Tuning the minimum direct gap of MgF2 (rutile) by strain along [001] under uniaxial stress

Using VASP with PBEsol, runs at several values of the strain along [001] under uniaxial stress are made until the minimum direct gap of MgF2 (rutile) is within 0.009 eV of 6.828 eV. Runs are available only at the following settings: -2, -1, 0, +1 and +2 %.

The first run, at 0 %, gives 6.915 eV. Too high so far. To find out which way to move, a second run is done at +2 %, with a result of 6.823 eV. That falls within the tolerance, which completes the search in two runs. An interpolation between the runs puts the point of exactly 6.828 eV at about +1.89 %.